The runs below seek the biaxial strain in its plane at which WMoTe4 (single layer) has a minimum direct gap of 1.049 eV, within 0.010 eV. All of them were carried out with r2SCAN in the unnamed code. Runs can be carried out at 0, +0.8, +1.6 and +2.4 % and at no other settings.

The initial run is made at +2.4 % and gives 0.920 eV.
The search began at one end of the settings, where the result turned out too low. Only one direction was left open after that, and the following run, at +0.8 %, gave 1.044 eV.
The result falls within the tolerance around the target 1.049 eV, which ended the search after two runs.